### Search among crystals of space group Pmmm for a set Drude plasma energy

There are 15 crystals of space group Pmmm. We need one with a Drude plasma energy of 6.27 eV within 0.09 eV. Each candidate is run separately with PBEsol in VASP 6.6.1.

The candidates and their Fermi velocity, as found in earlier calculations, are as follows.

| candidate | mean Fermi velocity (×10⁵ m/s) |
|---|---|
| Al3Ni | 7.889 |
| FeCo3 | 3.045 |
| Ta2CoNi | 3.972 |
| MnCo2Pt | 2.208 |
| CoNiMo2 | 3.600 |
| AlCoNiPt | 2.382 |
| TiTaCu2 | 4.012 |
| Co3Ag | 2.696 |
| Ag3Pt | 7.780 |
| TiTaPtRu | 4.342 |
| TiAlCoRh | 2.904 |
| AlCo2Pt | 2.308 |
| FeNi2Pt | 2.613 |
| TiTaCoRu | 3.382 |
| Co2PdPt | 3.104 |

Earlier results for crystals of space group Pmmm show that a higher Fermi velocity mostly goes with a higher Drude plasma energy. This guides the choice.

1. We start with Al3Ni. Result: 7.79 eV.
2. Too high, so we look for a lower Fermi velocity. TiTaPtRu has 4.342 ×10⁵ m/s. It gives 6.25 eV.

This is the crystal in question, and the search is done.